Using VASP 6.6.1 with rVV10, we search for the strain along a shortest lattice vector under uniaxial stress giving GeSb2Te2Se2 (single layer) a band gap of 0.370 eV, within 0.003 eV. Any run has to use one of -1.5, -0.75, 0, +0.75 and +1.5 %.

Starting at +1.5 %, the calculation yields 0.273 eV.
Since the opening run used a limiting setting and its value was too low, only one side is left to try. Running +0.75 % next gives 0.309 eV.
Drawing a straight line through the last two points puts the target near −0.52 %. We run the closest available setting, −0.75 %, and get 0.362 eV.
The step went the right way but not far enough, so we go on to −1.5 %. It gives 0.369 eV.
The target of 0.370 eV is thus met within the tolerance after four runs.